Sought: the pressure at which the volume per atom of Ta (bcc) reaches 17.206 Å³, within 0.030 Å³. This is answered by calculations with PBEsol in ABINIT 10.8.3. The available settings are limited to 0, 2, 4, 6 and 8 GPa.

The search begins at 0 GPa, which gives 17.688 Å³. The value so far is too high. Since pressure lowers the volume per atom, 4 GPa was run next. It gave 17.352 Å³.

A linear estimate from the last two runs puts the target near 5.7 GPa. The closest setting available is 6 GPa, which gives 17.194 Å³. The target is reached within the tolerance, and the search is stopped.